You wanted to know what pressure brings the mean nearest-neighbour distance of Nb2W2Se7S (P3m1) to 2.520 Å, give or take 0.003 Å. I ran PBE+D3(BJ) calculations in the unnamed plane-wave code to find out. I should mention that I'm limited to 0, 2, 4 and 8 GPa, and runs at any other setting aren't possible.

At 2 GPa, the starting point, the result was 2.534 Å. So far the value had come out too high. As pressure usually brings the atoms closer together, the sensible next step was 8 GPa, and that run gave 2.512 Å. Drawing a straight line through the last two results gives about 5.8 GPa for the target. The closest setting I could use was 4 GPa, and there the result was 2.526 Å. None of the available settings gets within the tolerance. The target of 2.520 Å sits between the results for 4 GPa and 8 GPa, adjacent settings, and the better of them is 4 GPa with 2.526 Å. A linear interpolation suggests the target would be reached at about 5.7 GPa.